We ask at which pressure the volume per atom of ZnSn2O3 (Cmm2) reaches 15.6 Å³, within 0.2 Å³. PBE+D3(BJ) calculations in GPAW answer this. Calculations are available only at 0, 3, 6 and 9 GPa.

A first run at 0 GPa yields 17.1 Å³.

The current result is too high. It is known that pressure lowers the volume per atom. The search therefore moves to 3 GPa, which gives 15.6 Å³.

This is within the tolerance of the target, so the search stops.